Using PBEsol in GPAW, I calculate the formation energy of one candidate at a time until one of 12 crystals of space group P2_1/m that contain molybdenum reaches 0.2459 eV/atom, within 0.0600 eV/atom. The table below gives the mean atomic mass of each candidate, which is known in advance.

| candidate | mean atomic mass (u) |
|---|---|
| WMoO6 | 47.0 |
| WMoSi4 | 65.4 |
| VMoGe4 | 72.9 |
| MoSO6 | 28.0 |
| W3Mo | 161.9 |
| HfMoS3 | 74.1 |
| TiMoSi2 | 50.0 |
| AgMo | 101.9 |
| MoGeS3 | 53.0 |
| RuMo3 | 97.2 |
| MnMoS3 | 49.4 |
| MoTeO6 | 39.9 |

Earlier results on crystals of space group P2_1/m that contain molybdenum link a higher mean atomic mass to a higher formation energy in most cases, and I rely on that when picking candidates. For VMoGe4, the first crystal I calculate, the result is −0.2381 eV/atom. The result lies below the target. Next I take RuMo3, with a higher mean atomic mass of 97.2 u, and obtain 0.2240 eV/atom. With this crystal I have found the one with 0.2459 eV/atom, after two runs in all.